## Tuning the lattice parameter c of Al3In3Sb3As2P (Cm) through the pressure

This search aims to find the pressure at which Al3In3Sb3As2P (Cm) attains a lattice parameter c of 10.1355 Å, to within 0.0060 Å, using PBEsol calculations in VASP. Because the runs could be performed only at 0, 0.5, 1, 1.5 and 2 GPa, the search for the wanted value is restricted to these settings.

The search opens with a run at 2 GPa, which gives 10.0964 Å.
The value so far was too low. Because pressure usually shortens the lattice parameters, the next run used 1 GPa, which gave 10.1515 Å.
The straight line through the two latest points crosses the target at about 1.29 GPa, and the nearest available setting, 1.5 GPa, yields 10.1233 Å.
The target of 10.1355 Å falls between the results for 1 GPa and 1.5 GPa, and since no setting lies between these two, the search stops here without success. Of the pair, 1.5 GPa comes closest, at 10.1233 Å. A linear estimate between the two gives about 1.28 GPa.